**Selecting from crystals of space group P3m1 by volume per atom**

The question was which of 10 crystals of space group P3m1 came to a volume per atom of 31.85 Å³, within 0.80 Å³. Candidates were calculated one after the other with revPBE+D3(BJ) in Quantum ESPRESSO 7.5.

Candidates, with their mean atomic mass already known:

```json
[
  {"candidate": "AlIn2SbAs2", "mean atomic mass (u)": 88.04},
  {"candidate": "GaInN2", "mean atomic mass (u)": 53.14},
  {"candidate": "GaInSb2", "mean atomic mass (u)": 107.02},
  {"candidate": "AlIn2SbN2", "mean atomic mass (u)": 67.73},
  {"candidate": "Al2GaP2N", "mean atomic mass (u)": 33.27},
  {"candidate": "AlIn2SbP2", "mean atomic mass (u)": 73.39},
  {"candidate": "CdPbI4", "mean atomic mass (u)": 137.87},
  {"candidate": "Ga3InN4", "mean atomic mass (u)": 47.50},
  {"candidate": "Mg2SeS", "mean atomic mass (u)": 39.91},
  {"candidate": "Ga3AsN4", "mean atomic mass (u)": 42.51}
]
```

Earlier results for crystals of space group P3m1 showed that those with a higher mean atomic mass mostly had a larger volume per atom. This guided the choice of candidates.

Run 1 was on Ga3AsN4. The volume per atom came to 12.46 Å³.

Since the value was too low, the next candidate needed a higher mean atomic mass. GaInSb2, at 107.02 u, was run and gave 31.35 Å³.

Its result lay within the tolerance, so this was the crystal looked for. The search ended after two runs.